The question in this section is which of 12 tantalum-doped crystals has a substitution energy of 1.4 eV, to within 0.1 eV. The substitution energy was calculated one candidate at a time with PBEsol in VASP.

The table below lists the change in volume per atom of each candidate, taken from earlier calculations.

| candidate | crystal structure | defect | change in volume (%) |
|---|---|---|---|
| Nb2PC | P6_3/mmc | Ta-doped, cell of 32 atoms | -0.02 |
| ZrHfTiN3 | P3m1 | Ta-doped, cell of 24 atoms | -1.11 |
| ZrTi2N3 | P-3m1 | Ta-doped, cell of 24 atoms | -1.07 |
| ScCo3B2 | P6/mmm | Ta-doped, cell of 36 atoms | -0.62 |
| NbWSi3C5 | P3m1 | Ta-doped, cell of 40 atoms | 0.03 |
| WO3 | P4/nmm | Ta-doped, −1% biaxial strain in the (001) plane, cell of 32 atoms | 0.30 |
| TiNi3As4 | P-3m1 | Ta-doped, cell of 32 atoms | 0.30 |
| YIr2Si2 | P4/nmm | Ta-doped, cell of 30 atoms | -1.44 |
| NaMg4Sc | F-43m | Ta-doped, cell of 24 atoms | -3.19 |
| ZrPt3Si4 | Pm | Ta-doped, −3% biaxial strain in the (001) plane, cell of 32 atoms | -0.63 |
| TiNbCo6 | P4/mmm | Ta-doped, cell of 32 atoms | 0.05 |
| ScNbSi2O8 | I-4m2 | Ta-doped, cell of 48 atoms | 0.01 |

For tantalum-doped crystals, earlier results suggest that a larger change in volume per atom usually goes with a lower substitution energy. This trend helped to decide which candidate to try next.

I began with Ta-doped TiNbCo6, which gives -0.2 eV. The value is below the target, so the next candidate has a smaller change in volume per atom. This is Ta-doped YIr2Si2 (-1.44 %), which gives 3.0 eV. A linear estimate based on the last two results suggests a change in volume per atom of about -0.70 %. Of the remaining crystals, Ta-doped ZrPt3Si4 (-0.63 %) lies nearest to this, and its result is 0.2 eV. Based on a straight line through the last two results, the change in volume per atom needed is about -0.98 %. The closest remaining candidate is Ta-doped ZrTi2N3 (-1.07 %), giving 1.4 eV. Since this is within the tolerance, the search ended here with the crystal that was being looked for, having needed four runs.